Goal: the biaxial strain in the (100) plane at which the density of MgCoO2 (Pmmm) reaches 5.387 g/cm³, within 0.010 g/cm³. Calculations use LDA in VASP. The available settings are -2, -1, 0, +1 and +2 %. No others can be run.

The first run is at 0 %. It gives 5.458 g/cm³. The value so far is too high. It is known that stretching a crystal usually lowers its density. So the next setting is +2 %. It gives 5.321 g/cm³. The last two points on a straight line give about +1.0 % for the target. The run goes to +1 %, the nearest option, and gives 5.390 g/cm³. The target was 5.387 g/cm³. This result is within the tolerance. No further runs are needed.